Locating the volume per atom at which Sn (diamond) reaches a target pressure

The aim is to find the volume per atom that brings the pressure of Sn (diamond) to 7.8 GPa, within 0.5 GPa. We answer this with BLYP in the unnamed plane-wave code. The available settings are limited to 31.775, 32.451, 33.127, 34.479, 34.809, 35.155, 35.831, 36.391, 37.973, 39.555 and 44.302 Å³.

Our starting point is 35.155 Å³, with a result of 4.4 GPa. We know that a smaller volume means a higher pressure. As the present value is too low, the search continues with 34.479 Å³ and obtains 5.4 GPa.

The last two runs define a straight line that meets the target at about 32.86 Å³. We therefore calculate at 33.127 Å³, the nearest option, which gives 7.7 GPa. This satisfies the tolerance, and the search concludes.